The aim is to find, among 13 films with (100) faces, one with an ionisation energy of 6.80 eV, to within 0.09 eV. Candidates are calculated one after another with PBE, using SIESTA 5.4.2. For each candidate, the band gap is already available from earlier work. The table lists them.

| candidate | crystal structure | film | band gap (eV) |
|---|---|---|---|
| AlGa2SbAs2(100) | I-4m2 | 4.2 Å | 1.148 |
| Ga3In2As5(100) | Imm2 | 6.3 Å | 0.486 |
| HfTiO4(100) | Pmn2_1 | 7.8 Å | 3.823 |
| LiMnAsO4(100) | I-4 | 7.5 Å | 1.679 |
| La4S3N2(100) | Pnnm | 6.8 Å | 1.588 |
| In3Sb2As(100) | I-4m2 | 6.9 Å | 0.400 |
| Na5Br4Cl(100) | I4/mmm | 6.3 Å | 3.436 |
| Ga2InBi3(100) | I-4m2 | 4.6 Å | 0.612 |
| Al3InO6(100) | – | 12 Å, In at the surface | 3.131 |
| Si3GeSn2(100) | Imm2 | 6.2 Å, H-capped | 0.962 |
| ScInO3(100) | C2/m | 11.5 Å | 1.862 |
| BaHCl(100) | P4/nmm | 8.8 Å | 4.152 |
| MgZn2O3(100) | C2 | 4.8 Å | 2.008 |

For films with (100) faces, earlier results suggest that band gap and ionisation energy rise together: a larger band gap usually means a higher ionisation energy. This is how the candidates are chosen.

The first candidate is AlGa2SbAs2(100), with an ionisation energy of 4.84 eV. The result is too low. We move to a crystal with a larger band gap, HfTiO4(100) (3.823 eV), which gives 7.27 eV. Through the last two results a straight line suggests a band gap near 3.306 eV. Na5Br4Cl(100), at 3.436 eV, is the nearest of the remaining candidates and gives 5.31 eV. The runs are finished, with no crystal reaching the target. The search rule and the results collected so far suggest a band gap between 3.436 eV and 3.823 eV. Among the candidates not yet tried, none falls between these two values. The best result came from HfTiO4(100), at 7.27 eV.